## The pressure at which K2TeOF4 (Cmcm) reaches a given lattice parameter a

Let us ask at what pressure the lattice parameter a of K2TeOF4 (Cmcm) equals 6.164 Å, allowing a tolerance of 0.020 Å. The answer comes from calculations with PBEsol, made in CP2K 2026.2. Only a discrete set of settings can be examined here, namely 0, 5, 10 and 20 GPa.

The search starts at 0 GPa, where the calculation gives 6.369 Å. It helps here to recall that pressure usually shortens the lattice parameters. The value obtained so far is too high, so the next run uses 10 GPa, on the side this indicates, and yields 6.082 Å. A straight line through the last two runs reaches the target at about 7.1 GPa. The nearest setting available is 5 GPa, which gives 6.151 Å. That is within the tolerance, and the search stops here.

All runs discussed so far are collected in the following table, in the order in which they were carried out.

```
pressure (GPa)  a (Å)
0               6.369
10              6.082
5               6.151
```